## Matching a wanted elastic constant C13 within crystals of space group R3m

Target: an elastic constant C13 of 79.1 GPa within 2.0 GPa, among 13 crystals of space group R3m. Each candidate is calculated in turn with PET-OMat-S in UPET.

The table lists the volume per atom of each candidate, as obtained in earlier calculations.

```
candidate,volume per atom (Å³)
Si4Ge5Pb,23.869
Mn2CoAuSb2,19.230
NbInCS,17.836
CoCu3N,11.618
Cd6HgTe7,36.466
Al7As6P,23.148
Co2Cu2Ag,12.748
HfGe2Sn,29.565
Ga5SbAs3P,24.402
In7As6P,29.197
Al4GeC2,14.484
ScAgS2,21.128
B4As2PN,11.477
```

In earlier results for crystals of space group R3m, the elastic constant C13 is mostly lower where the volume per atom is larger. Candidates are chosen accordingly.

First candidate: ScAgS2, giving 49.6 GPa.

Too low. Next is Co2Cu2Ag, whose volume per atom is smaller at 12.748 Å³, giving 79.2 GPa.

With the result inside the tolerance of the target, this crystal is the one sought. The search took two runs.